**Finding the biaxial strain in the (10-10) plane that gives Cu2AgAu (P3m1) a chosen mean nearest-neighbour distance**

What biaxial strain in the (10-10) plane gives Cu2AgAu (P3m1) a mean nearest-neighbour distance of 2.6117 Å, within 0.0040 Å? PBEsol calculations in Quantum ESPRESSO provide the answer. The choice is limited to -2.4, -1.2, 0, +1.2 and +2.4 %, since runs are possible only there.

A first run at 0 % yields 2.5866 Å.

So far the result is too low, and stretching a crystal usually moves its atoms apart. The search therefore continues with +2.4 %, giving 2.6103 Å. This meets the target of 2.6117 Å within the tolerance after two runs.